Setting the volume per atom of TaSe2 (P6_3/mmc) by varying the strain along [1-100] under uniaxial stress

The task is to find the strain along [1-100] under uniaxial stress at which TaSe2 (P6_3/mmc) has a volume per atom of 22.770 Å³, to within 0.030 Å³. Each run uses rVV10 in the unnamed plane-wave code. Runs can only be done at -2.4, -1.2, 0, +1.2 and +2.4 %. Nothing in between is available.

A first run at 0 % gives a value of 23.052 Å³. The value so far is too high. Since stretching a crystal usually gives it more volume, the next run moves to -2.4 %, which gives 22.779 Å³. The target of 22.770 Å³ is met within the tolerance, and the search finishes after two runs.